The task is to find, among 12 crystals of space group R3m that contain sulfur, one with a minimum direct gap of 0.952 eV to within 0.100 eV. Candidates are calculated one by one with LDA in SIESTA 5.4.2.

The mean nearest-neighbour distance of each candidate is known from earlier calculations and is listed below.

| candidate | mean nearest-neighbour distance (Å) |
|---|---|
| InCdPS | 2.507 |
| InAgS2 | 2.485 |
| Mg2SeS | 2.473 |
| GaInS2 | 2.428 |
| Zn5Se4S | 2.394 |
| Cd5Te4S | 2.675 |
| Al2SeS | 2.374 |
| Mg5SeS4 | 2.452 |
| Zn3CdHgS5 | 2.354 |
| InBi2SbS6 | 2.708 |
| CdZnS2 | 2.359 |
| BiSb3Te5S | 2.985 |

Earlier results for crystals of space group R3m that contain sulfur show that those with a larger mean nearest-neighbour distance mostly have a smaller minimum direct gap. This guides the choice of candidate.

The first calculation, for InAgS2, yields 0.647 eV. With the result below the target, GaInS2 follows, having a mean nearest-neighbour distance of 2.428 Å, which is smaller. Its result is 0.899 eV. With the target of 0.952 eV met within the tolerance, the search ends here, after two runs, with this crystal.